The question is at which share of O replaced by S the mean nearest-neighbour distance of WMoO4 (Cmmm) reaches 2.135 Å, within 0.020 Å. Calculations with PET-MAD-S 1.6 in UPET 0.3.1 answer it. The calculations cover only the settings 0, 25, 50, 75 and 100 %.

Starting at 0 %, the value is 1.963 Å. Too low a result at the end of the range leaves only one direction open. The first run gave such a result. The next run therefore uses 25 %. It yields 2.037 Å.

A straight line through the last two runs reaches the target at about 58 %. The nearest setting available is 50 %. It gives 2.132 Å. The search ends here. At 50 %, the value is 2.132 Å, within the tolerance. It took three runs.